We vary the biaxial strain in the (010) plane for MgGeN2 (P2_1/c). The goal is a mean nearest-neighbour distance of 1.9181 Å, within 0.0010 Å. The calculations use PBEsol in VASP. The runs are limited to -2, -1, 0, +1 and +2 %.

At 0 %, the first run gives 1.9067 Å. The result so far is too low. We know that stretching a crystal usually moves its atoms apart. So the next run uses +1 %. It gives 1.9122 Å.

By a straight line through the last two points, the target lies at about +2.1 %. We run at +2 %, the nearest setting. This gives 1.9181 Å. The value lies within the tolerance. We stop after three runs.